**Finding a target bulk modulus among crystals that contain aluminium**

Goal: pick, from 10 crystals that contain aluminium, a crystal with a bulk modulus of 186.35 GPa within 6.00 GPa. The bulk modulus comes from PBEsol runs in VASP, one candidate at a time.

Earlier calculations give the formation energy of each candidate, as listed below.

```
candidate             formation energy (eV/atom)
Al7Sb2As4P (R3m)                          −0.320
AlIn3As4 (Pmm2)                           −0.250
AlCuTe2 (I-42d)                           −0.293
Al3GaH12 (R-3m)                            0.042
KAlSi (half-Heusler)                       0.364
AlGaIn4N6 (P3m1)                          −0.292
Li2Al3AgTe6 (P31m)                        −0.460
Al2AsN (P-4m2)                            −0.611
Ti3AlB (Pm-3m)                            −0.398
Al2O3 (R-3)                               −3.075
```

The choice draws on earlier results for crystals that contain aluminium: where the formation energy is higher, the bulk modulus is mostly lower.

First, KAlSi yields 37.84 GPa.

Below target. Next comes Al2AsN, with a lower formation energy (−0.611 eV/atom), and the result is 114.48 GPa.

To raise the value, we pick a crystal with a lower formation energy, Al2O3 at −3.075 eV/atom. It gives 198.72 GPa.

After three runs, the search stops with no hit. The rule that guides it points to a formation energy from −3.075 eV/atom to −0.611 eV/atom, and the remaining candidates all lie outside that window. Al2O3 comes closest, with 198.72 GPa.